The aim here is to find the pressure at which the lattice parameter c of Fe2PdPt (Cmmm) reaches 2.6475 Å, within 0.0009 Å. This is done with calculations using EAM in LAMMPS. Only a fixed set of settings is available for the runs, namely 0, 2, 4, 6 and 8 GPa.

The value at 0 GPa, the first setting tried, is 2.6594 Å. At this stage the value is too high. Since pressure usually shortens the lattice parameters, the search moved to 2 GPa, and the calculation there gave 2.6529 Å. Following a straight line through the last two points, the target should be reached at about 3.7 GPa. At 4 GPa, the closest setting available, the result is 2.6475 Å. This value is within the tolerance, so 4 GPa is the answer, with 2.6475 Å. In total, three runs were needed.